Target: a maximum gap near the Fermi level of 2.871 eV, tolerance 0.200 eV, among 13 selenium-doped crystals. The calculations use PBEsol in Quantum ESPRESSO 7.5 and treat one candidate at a time.

Each candidate already has a calculated distance to the site's neighbours. The values are these:

| candidate | crystal structure | defect | mean distance to neighbours (Å) |
|---|---|---|---|
| Ge3N4 | I-43d | Se-doped, cell of 28 atoms | 2.339 |
| KCl | CsCl type | Se-doped, cell of 32 atoms | 3.304 |
| LiCl | Immm | Se-doped, +1.6% biaxial strain in the (110) plane, cell of 32 atoms | 2.647 |
| CdCl2 | – | Se-doped, sheet, cell of 36 atoms | 2.651 |
| GaAl3N4 | P-43m | Se-doped, cell of 32 atoms | 2.346 |
| NaAgCl2 | P4/mmm | Se-doped, cell of 32 atoms | 2.673 |
| CaF2 | fluorite | Se-doped, cell of 24 atoms | 2.626 |
| Al4As3P | R3m | Se-doped, cell of 32 atoms | 2.547 |
| RbCl | Cmmm | Se-doped, −1.2% biaxial strain in the (110) plane, cell of 32 atoms | 3.424 |
| CoAsS | P2_13 | Se-doped, cell of 24 atoms | 2.332 |
| Sc2Ge2O7 | C2/m | Se-doped, cell of 33 atoms | 2.237 |
| GaN | wurtzite | Se-doped, cell of 36 atoms | 2.347 |
| MgZnCdTe3 | P6_3mc | Se-doped, cell of 36 atoms | 2.598 |

Among selenium-doped crystals, earlier results show that a larger distance to the site's neighbours mostly goes with a larger maximum gap near the Fermi level. This guides the choice.

1. The candidate Se-doped CaF2 goes first and gives 4.621 eV.
2. The value is too high. Next comes Se-doped Sc2Ge2O7, with a smaller distance to the site's neighbours of 2.237 Å, and it gives 3.003 eV.

This crystal is the one the search looks for, and the search ends after two runs.